## Matching a target density within crystals of space group I4/mmm that contain oxygen

This search goes through 13 crystals of space group I4/mmm that contain oxygen to find one with a density of 3.87 g/cm³, within 0.20 g/cm³. The density is calculated for one candidate at a time, using LDA in SIESTA 5.4.2.

We already have the mean atomic mass for each candidate, so we list it here:

| candidate | mean atomic mass (u) |
|---|---|
| Ca2NbO4 | 34 |
| Sr3Ru2Br2O5 | 59 |
| W2S5O | 68 |
| Ta2O5 | 63 |
| Zn3Cu2Cl2O4 | 42 |
| Ba2PbO4 | 78 |
| Mg2ZnO3 | 27 |
| HfNb2O6 | 51 |
| V2O5 | 26 |
| Nb2O5 | 38 |
| MgZn2O3 | 34 |
| Mg3Ga2Cl2O5 | 30 |
| InO | 65 |

Earlier results for crystals of space group I4/mmm that contain oxygen show that those with a higher mean atomic mass mostly have a higher density. We use that to pick the next candidate. The first candidate, InO, gives 6.06 g/cm³. That is too high. The next candidate, Zn3Cu2Cl2O4, has a lower mean atomic mass (42 u) and gives 6.04 g/cm³. The result is above the target, so we move to a lower mean atomic mass and try V2O5, at 26 u. It gives 2.91 g/cm³. A linear estimate based on the last two results lands at a mean atomic mass of about 31 u. The nearest remaining candidate, Mg3Ga2Cl2O5 (30 u), gives 3.96 g/cm³. This crystal meets the target of 3.87 g/cm³ within the tolerance, and the search ends.